Which of 9 crystals of four elements has a formation energy of -2.84 eV/atom, within 0.10 eV/atom? We calculate the formation energy with mBEEF in VASP, one candidate at a time.

From earlier calculations, the candidates have the following mean nearest-neighbour distances:

```
candidate    structure  mean nearest-neighbour distance (Å)
Lu2MgHfO6           R3                               2.0731
BaNa2SiS4        I-42m                               2.4220
Sr2TaFeO6       P4/mmm                               2.1078
MgHfAl2O6           R3                               1.8986
Cu2ZnSnSe4         I-4                               2.4485
YScIn2N4          P2/m                               2.3203
Nb4WC2N3         P-6m2                               2.2046
YScIn2N4           R3m                               2.3265
MgSiAsP     I2_12_12_1                               2.3521
```

The choice follows a trend seen in earlier results for crystals of four elements. Those with a larger mean nearest-neighbour distance mostly have a higher formation energy.

For Cu2ZnSnSe4, the first candidate, the calculation gives -0.40 eV/atom.

That is too high, so the next candidate has a smaller mean nearest-neighbour distance: Sr2TaFeO6, at 2.1078 Å. It gives -2.86 eV/atom.

The value falls within the tolerance, which makes this the crystal the search looks for.